The question addressed here is which of 12 crystals that contain lanthanum reaches a formation energy of -1.08 eV/atom, with a tolerance of 0.07 eV/atom. It is answered by calculating the formation energy with r2SCAN in VASP, candidate by candidate.

The volume per atom of each candidate is known from earlier calculations and is listed below.

```
candidate	volume per atom (Å³)
La2ZrPbO6 (P4/mmm)	15.5
La2MnAlSe6 (Fm-3m)	23.9
LaCBrN2 (P2_1/m)	17.0
La2C2BrN4Cl (Pm)	16.5
Ba2LaSbO6 (C2/m)	16.1
LaLuO3 (C2/m)	14.7
LaTa2AlS8 (C2)	23.0
La10Sn6ICl (P-31m)	32.1
LaYTe2O2 (Aea2)	22.3
LaTiNO2 (Pmma)	12.3
La3Pt3Sb4 (I-43d)	25.4
Ba2LaNbCu2O8 (P4/mmm)	13.6
```

Previous results for crystals that contain lanthanum suggest that the formation energy is mostly higher when the volume per atom is larger, and the candidates are chosen accordingly. The search begins with Ba2LaNbCu2O8, for which the calculated formation energy is -2.64 eV/atom. Too low. The search turns to LaTa2AlS8, whose volume per atom of 23.0 Å³ is larger, and finds -1.27 eV/atom. The straight line defined by the last two results meets the target at a volume per atom of approximately 24.3 Å³. The next calculation is therefore for La2MnAlSe6, whose volume per atom of 23.9 Å³ is the closest available, and it gives -1.31 eV/atom. The result for La2MnAlSe6 moved away from the target, contrary to the rule of thumb, which shows that the volume per atom alone does not decide the outcome. The search continues. With the value too low, La3Pt3Sb4 is chosen next for its larger volume per atom of 25.4 Å³. The calculation returns -1.21 eV/atom. This lies below the target. With its larger volume per atom of 32.1 Å³, La10Sn6ICl is calculated next and gives -1.13 eV/atom. This lies within the tolerance around the target of -1.08 eV/atom, so this crystal is the one sought. The search required five runs.